The aim is to determine the share of S replaced by Se at which the lattice parameter a of FeS (single layer) reaches 3.64 Å to within 0.01 Å. The question is addressed through calculations with PBE in CP2K 2026.2. Runs were possible at 0, 25, 50, 75 and 100 % only, and the discussion below is confined to these settings.

Beginning at 25 %, the first run returns 3.62 Å. The value lies below the target. To establish the direction of the dependence, the calculation is repeated at 50 %, where the result is 3.64 Å. As this value is within the tolerance of the target, the search is concluded, having required two runs in total.